Goal: a mean nearest-neighbour distance of 2.2948 Å, within 0.0300 Å, among 14 crystals of three elements. Method PBEsol, program VASP 6.6.1, one crystal per run. Listed below: candidates and mean atomic mass (known beforehand).

```
candidate  structure  mean atomic mass (u)
WMo5N6          C2/m                    62
Al2WB2          Imm2                    52
AlIn3As4        Pmmm                    84
ZnCd4Te5         R3m                   115
ZnPb2Se3        P3m1                   119
ScNbPt2         Amm2                   132
Sn4Se5S3          Cm                    80
SrSiAs            R3                    64
CrBe2Co      Heusler                    32
LiNO2           Imm2                    13
Ni6AsP2          P-6                    54
Au2SnSe3        Imm2                   125
Zn2InHg        F-43m                   112
Ta2NbCo9       P-3m1                    82
```

For crystals of three elements, earlier results give a trend: where the mean atomic mass is higher, the mean nearest-neighbour distance is mostly larger. The choice of candidates follows this. The first candidate, Au2SnSe3, gives 2.5420 Å. Above target, so lower mean atomic mass next: Zn2InHg, mean atomic mass 112 u, gives 2.9600 Å. Zn2InHg moved the result away from the target, against the rule of thumb. Mean atomic mass does not decide alone. Search continues. Since the result is too high, I moved to Al2WB2, whose mean atomic mass is lower at 52 u. The result is 2.0325 Å. Estimate by straight line: mean atomic mass ≈ 69 u. Next SrSiAs (64 u): 2.6795 Å. A line through the last two points gives mean atomic mass near 57 u. Ni6AsP2, at 54 u, is nearest. Result 2.2711 Å. That meets the target of 2.2948 Å, so this crystal is the one looked for. Stopped after five runs.